Screening sheets that contain tantalum by work function

The task is to find, among 14 sheets that contain tantalum, one with a work function of 4.872 eV within 0.030 eV. Candidates are calculated one after another using PBE+D3(BJ) in GPAW.

From previous calculations we already know the mean nearest-neighbour distance of each candidate. These values are collected in the following table.

| candidate | form | mean nearest-neighbour distance (Å) |
|---|---|---|
| HfTaSe2S2 | 2 layers | 2.529 |
| TaSeS | single layer | 2.514 |
| Ta2NiSe5 | 2 layers | 2.468 |
| TaWS4 | single layer | 2.428 |
| TaAlTe4 | 2 layers | 2.751 |
| Ta2SiS2 | parallel, S over Ta | 2.503 |
| TaSnSe4 | 3 layers | 2.614 |
| HfTaSe4 | 2 layers | 2.616 |
| Ta2ZnS4 | 2 layers | 2.473 |
| Ta2NiS5 | single layer | 2.345 |
| HfTaTe2S2 | single layer | 2.604 |
| Zr3TaSe8 | single layer | 2.646 |
| Hf3TaSe7S | single layer | 2.590 |
| TiTaSe2S2 | 2 layers | 2.480 |

Among sheets that contain tantalum, a larger mean nearest-neighbour distance has mostly gone with a smaller work function in earlier results. This helps us decide which candidate to try.

The first candidate is Ta2ZnS4, whose work function comes out at 5.293 eV. Since the value is too high, we try HfTaSe4, whose mean nearest-neighbour distance is larger at 2.616 Å. The result is 4.845 eV. As this falls within the tolerance, the search ends with this crystal, after two runs in total.